**The pressure at which AlN (wurtzite) attains a chosen band gap**

For AlN (wurtzite), we searched for the pressure that brings the band gap to 4.47 eV, allowing a deviation of 0.02 eV, using PBE as implemented in Quantum ESPRESSO 7.5. Runs are available at 0, 3, 6, 9 and 12 GPa and at no other settings.

Beginning at 9 GPa, we find 4.36 eV. Since the result is too low and one run alone does not show the direction, a second run followed at 3 GPa. It yields 4.13 eV. A straight line through the last two runs reaches the target at about 11.9 GPa. The nearest available setting is 12 GPa, which gives 4.47 eV. This is within the tolerance of the target value, so the search ends here after three runs.